The thickness of a film with (10-10) faces needed for a given mean nearest-neighbour distance of Pb3Te2Se (P-3m1)

The aim is to find the thickness of a film with (10-10) faces that brings the mean nearest-neighbour distance of Pb3Te2Se (P-3m1) to 2.8955 Å, to within 0.0060 Å. Each run is a calculation with PBEsol in Quantum ESPRESSO 7.5. Calculations are available only at 3.9, 7.8, 11.6 and 15.5 Å.

The calculation at 7.8 Å, the first in the series, gives 2.9569 Å.

The value is too high, and a single run does not tell which direction to take, so a second run follows at 11.6 Å, giving 2.9993 Å.

The last step went the wrong way, so the next run is at 3.9 Å, on the other side. It gives 2.8979 Å.

The target is reached within the tolerance, and the search finishes here.

Each of the runs described so far appears in the table below, in the order in which it was carried out.

```
thickness (Å)  mean nearest-neighbour distance (Å)
7.8                                         2.9569
11.6                                        2.9993
3.9                                         2.8979
```